## Finding the biaxial strain in the (010) plane that gives K2CdAu4S4 (Ibam) a chosen band gap

The aim is a band gap of 1.96 eV for K2CdAu4S4 (Ibam), within 0.01 eV, and the setting to vary is the biaxial strain in the (010) plane. Each run is a PBE calculation in VASP. The runs I have available cover 0, +0.5, +1 and +1.5 % and nothing in between.

I begin at 0 %, which gives 2.04 eV. My first run used a setting at one end of the range, and the value came out too high. That leaves settings on one side only, so I try +0.5 % next, which gives 2.02 eV.

Right direction, too small a step. Moving on to +1.5 %, I find 1.96 eV. That meets the target 1.96 eV within the tolerance, and I stop.